The shear strain between [100] and [010] at which the mean nearest-neighbour distance of Fe3Ni3Pt2 (Pmmm) attains 2.577 Å, within 0.002 Å, was located by means of PBE calculations in VASP. Runs are available at 0, +1.5, +3 and +4.5 % and at no other settings.

The first run was performed at 0 % and gave 2.603 Å.

An extreme setting was used for the first run, and its value exceeded the target. The remaining candidates therefore all lay to one side of it. Moving to +3 % gave 2.577 Å. The result is within the tolerance, and no further runs were needed. In total the search took two runs.